The question to be answered is which of 12 crystals that contain nitrogen has an elastic constant C44 of 121.3 GPa, within 5.0 GPa. The elastic constant C44 is calculated for one candidate at a time with MACE-MPA-0+D3(BJ) in MACE 0.3.16. The following values of the formation energy are available from earlier calculations.

| candidate | formation energy (eV/atom) |
|---|---|
| YSc3AlN5 (R3m) | −1.8360 |
| YSc3InN5 (R3m) | −1.5807 |
| B2PN (P-6m2) | 0.0564 |
| YSc4N5 (R-3m) | −2.0396 |
| InN (wurtzite) | −0.0490 |
| GaN (wurtzite) | −0.6368 |
| YGaN2 (P-4m2) | −0.9183 |
| YSc3GaN5 (R3m) | −1.6408 |
| AlN (wurtzite) | −1.5533 |
| Li7Cu2N3 (R-3m) | −0.4237 |
| Y2AlInN4 (R3m) | −1.1002 |
| Ga5BN6 (R3) | −0.6165 |

Earlier results for crystals that contain nitrogen show that those with a higher formation energy mostly have a lower elastic constant C44. This is used to guide the choice of the next candidate. A first calculation is made for AlN, giving 105.8 GPa. A value below the target calls for a crystal with a lower formation energy. The choice falls on YSc3AlN5 (−1.8360 eV/atom), which yields 145.3 GPa. Drawing a straight line through the two most recent results places the target near a formation energy of −1.6642 eV/atom. The candidate closest to this is YSc3GaN5 (−1.6408 eV/atom), which yields 119.9 GPa. This crystal is therefore the one sought, and the search is ended.